We're looking among 17 crystals that contain gallium for one with a maximum zone-centre phonon frequency without LO shift of 453.7 cm⁻¹, give or take 20.0 cm⁻¹. Each candidate is calculated with PET-OMAD-S in UPET 0.3.1, one after the other. The table below lists the bulk modulus for every candidate, taken from earlier calculations.

\begin{tabular}{lr}
\hline
candidate & bulk modulus (GPa) \\
\hline
La2ScGa9 (P-3m1) & 68.42 \\
Al2GaInP4 (R3m) & 76.08 \\
Al4Ga3As2P5 (R3m) & 76.95 \\
Al2GaInN4 (P-42m) & 173.52 \\
YAlGa2N4 (P2/m) & 187.43 \\
Al4GaIn2Sb7 (Imm2) & 47.26 \\
GaIn2As3 (I-4m2) & 56.09 \\
ScAlGaN3 (I4mm) & 213.16 \\
Ga2In4Sb5P (P3m1) & 45.28 \\
VGaFe2 (Heusler) & 230.08 \\
GaInSe2 (R-3m) & 51.07 \\
GaInSe2 (P4/mmm) & 59.73 \\
TaGaNi2 (Heusler) & 197.59 \\
NbGaC2 (P-3m1) & 173.38 \\
AlGa2In3P6 (C222) & 71.58 \\
GaAs (zinc blende) & 63.67 \\
GaBSb2 (P-4m2) & 69.24 \\
\hline
\end{tabular}

Among crystals that contain gallium, a higher bulk modulus has mostly gone with a higher maximum zone-centre phonon frequency without LO shift in earlier results, so we can use the bulk modulus as a guide. The first candidate is GaInSe2 (P4/mmm), which gives 155.0 cm⁻¹. We're under the target, so the next candidate should have a higher bulk modulus. Al2GaInN4 has 173.52 GPa, and it comes out at 668.2 cm⁻¹. The result is above the target, so we pick a crystal with a lower bulk modulus, namely Al4Ga3As2P5 at 76.95 GPa, and get 455.8 cm⁻¹. That is within the tolerance, so this crystal is the one we were looking for, found after three runs.